Matching a target ionisation energy within a set of films that contain antimony

For 13 films that contain antimony, the ionisation energy is computed candidate by candidate with PBEsol in VASP until one reaches 4.14 eV within 0.05 eV.

From earlier calculations, the candidates have the following mean nearest-neighbour distances:

```
candidate         crystal structure                     film  mean nearest-neighbour distance (Å)
In5BiSb4(100)                  Imm2                    9.3 Å                               2.8239
Si15Sb2N18(0001)                  –   7 Å, Sb at the surface                               1.7944
Ca4Sb2Se(11-20)               P-6m2                    5.0 Å                               2.8792
AlIn2SbP2(100)                 Imm2                    6.3 Å                               2.5074
In6Sb2AsP3(010)                  Cm                    6.5 Å                               2.5930
GaIn2SbAs2(010)                Imm2                   19.3 Å                               2.5505
BiSb3(11-20)                    R3m                    6.6 Å                               2.8241
In5Bi2Sb3(110)                    –  12 Å, Bi at the surface                               2.8230
BaCd2Sb2(10-11)               P-3m1                   11.0 Å                               2.9399
In2SbP(11-20)                  P3m1                    6.6 Å                               2.6013
CaCuSb(11-20)              P6_3/mmc                    4.4 Å                               2.6328
Al2Ga3Sb5(100)                 Imm2                    4.3 Å                               2.6105
Ga2InSb2P(100)                I-4m2                    8.5 Å                               2.5345
```

Earlier results for films that contain antimony show that a larger mean nearest-neighbour distance mostly accompanies a lower ionisation energy. This trend guides the choice of candidates.

The first calculation, for Ca4Sb2Se(11-20), yields 3.12 eV. The last value lies below the target. Moving to a smaller mean nearest-neighbour distance, AlIn2SbP2(100) (2.5074 Å) is calculated, and 4.92 eV is obtained. The last two points, taken as linear, give a mean nearest-neighbour distance of about 2.6685 Å for the target. The nearest remaining candidate, CaCuSb(11-20) with 2.6328 Å, gives 4.11 eV. The crystal therefore matches the target of 4.14 eV within tolerance, after three runs.